The question is which of 14 crystals that contain oxygen reaches an effective electron mass of 0.739 mₑ, with a tolerance of 0.050 mₑ. PBEsol+U calculations in SIESTA test one candidate at a time. The calculations start from structures already relaxed with r2SCAN. The following values of band gap for the candidates come from earlier calculations.

```
candidate,band gap (eV)
CaCrO4 (I4_1/amd),2.373
AlInCu2O4 (P2/m),1.256
Ca3HfTiO7 (I4mm),2.212
TiO2 (P3_221),3.841
Ca3Mn2O8 (R-3m),1.431
CoRh2O4 (spinel),0.728
Hf2GeSnO8 (Cm),2.400
BaSrTi2O6 (P4/mmm),2.041
TaNbV2O10 (Pm),0.784
BaSn2PbO6 (P4/mmm),0.760
ZnCdSn4O10 (Amm2),0.677
ZnCuSn4O10 (Amm2),1.099
TaNbAs2O10 (Pm),0.471
MgZnSn4O10 (Amm2),1.385
```

Earlier results for crystals that contain oxygen show that those with a larger band gap mostly have a larger effective electron mass, and this guides the choice.

1. Calculated first, ZnCuSn4O10 gives an effective electron mass of 0.226 mₑ.
2. Since the value is too low, Ca3HfTiO7 follows, with its larger band gap of 2.212 eV. The result is 0.736 mₑ.

This crystal meets the target within the tolerance, which ends the search.